From 12 crystals that contain aluminium, a crystal is to be identified whose minimum optical phonon frequency is 61.38 cm⁻¹, within 8.00 cm⁻¹. The minimum optical phonon frequency is obtained one candidate at a time from LDA calculations in VASP.

Earlier calculations provide the volume per atom for every candidate, as shown below.

\begin{tabular}{lr}
\hline
candidate & volume per atom (Å³) \\
\hline
InAlN2 (P3m1) & 12.63 \\
TaAlRu2 (P4/mmm) & 14.16 \\
VAlO4 (Cmcm) & 10.49 \\
ScAlO3 (R3c) & 9.50 \\
LuAlO3 (R32) & 10.71 \\
AlGeTe3 (P-31m) & 28.58 \\
AlOs2Mo (Heusler) & 14.03 \\
YAl3O6 (R3) & 9.38 \\
YAlO3 (P3m1) & 11.40 \\
Al2Ru (I4/mmm) & 13.43 \\
Al2PN (P3m1) & 14.68 \\
Al2InBAs4 (Pm) & 21.04 \\
\hline
\end{tabular}

Among crystals that contain aluminium, the minimum optical phonon frequency has in earlier results mostly fallen as the volume per atom rises, and the search is guided accordingly.

1. The first crystal calculated is ScAlO3, with a result of 247.48 cm⁻¹.
2. Since the value is too high, a candidate with a larger volume per atom is chosen, namely AlGeTe3 (28.58 Å³). The calculation gives 51.77 cm⁻¹.
3. To raise the result, the search moves to a smaller volume per atom: Al2InBAs4, with 21.04 Å³, gives 57.94 cm⁻¹.

This crystal is therefore the one sought, and the search ends.